Step by step: reaching a chosen density in CeVO4 (I4_1/amd) by changing the biaxial strain in the (100) plane

Using SevenNet-l3i5 in SevenNet, we calculate the density of CeVO4 (I4_1/amd) at several settings of the biaxial strain in the (100) plane, looking for the one that gives 4.885 g/cm³ within 0.009 g/cm³. Runs are available at -1.6, -0.8, 0, +0.8 and +1.6 % and at no other settings.

Our starting point is -1.6 %, which gives 4.930 g/cm³. Our current value is too high. Because stretching a crystal usually lowers its density, the next run uses 0 %, and the result is 4.838 g/cm³.

A linear estimate from the last two runs points to about -0.82 %. The nearest setting available is -0.8 %, and there the result is 4.883 g/cm³. That is within the tolerance, and no further runs are needed.